### Searching crystals of three elements for a target band gap

Using GPAW with revPBE, we calculate the band gap of 11 crystals of three elements, one at a time, looking for a value of 2.8 eV within 0.1 eV.

Earlier calculations give the mean nearest-neighbour distance of each candidate, as listed in the table below.

| candidate | mean nearest-neighbour distance (Å) |
|---|---|
| CaCd2As2 (P-3m1) | 2.8260 |
| InAlSb2 (R3m) | 2.7506 |
| ZnCdSe2 (P-4m2) | 2.5670 |
| CoPt2Si6 (I4/mmm) | 2.4302 |
| Al2InP3 (P3m1) | 2.4209 |
| LiTaO3 (C2/c) | 1.9918 |
| TiTaC (P3m1) | 2.1646 |
| ZrSnO4 (P-4m2) | 2.0546 |
| Cd2TeSe (R-3m) | 2.9571 |
| Al2GaN3 (I-4m2) | 1.9323 |
| Y3InC (Pm-3m) | 2.6769 |

To guide the choice, we rely on earlier results for crystals of three elements: where the mean nearest-neighbour distance is larger, the band gap is mostly smaller. Our first candidate, TiTaC, gives 0.0 eV. Too low. A smaller mean nearest-neighbour distance should help, so Al2GaN3 is next, with a mean nearest-neighbour distance of 1.9323 Å. It gives 2.8 eV. This is the crystal we were looking for, so the search stops here.